GaAs (wurtzite): the share of As replaced by Sb is sought at which the lattice parameter c equals 6.988 Å within 0.030 Å. Runs use PBEsol in the unnamed code. The available settings are limited to 0, 25, 50, 75 and 100 %.

First run, at 50 %: 6.840 Å. The result falls short of the target, but one point does not fix the direction. Second run at 100 %: 7.099 Å. From a straight line through the two latest results, the target is expected near 79 %. At 75 %, the nearest setting available, the result is 6.973 Å. This is within tolerance. The search ends.